The question is which of 9 crystals of space group P-42_1m reaches a minimum optical phonon frequency of 158.4 cm⁻¹, with a tolerance of 2.0 cm⁻¹. SevenNet-0 calculations in SevenNet test one candidate at a time.

Earlier calculations give the bulk modulus of each candidate, as listed below.

| candidate | bulk modulus (GPa) |
|---|---|
| TiSiO4 | 244 |
| PtIrO4 | 236 |
| Y2Si3P4O3 | 80 |
| MgTa2O6 | 165 |
| TiRuO4 | 223 |
| HfGeO4 | 197 |
| MgSb2O6 | 147 |
| Y2Si3As4O3 | 57 |
| MgAs2O6 | 144 |

Among crystals of space group P-42_1m, a higher bulk modulus mostly goes with a higher minimum optical phonon frequency, according to earlier results. The choice of candidate follows this. The search starts with Y2Si3P4O3, which gives 67.3 cm⁻¹. That lies below the target. Choosing a higher bulk modulus leads to PtIrO4, at 236 GPa, which gives 100.1 cm⁻¹. That is too low, so a crystal with a higher bulk modulus comes next: TiSiO4, with 244 GPa. It gives 157.8 cm⁻¹. It is therefore the crystal that was sought, and no further candidates need checking.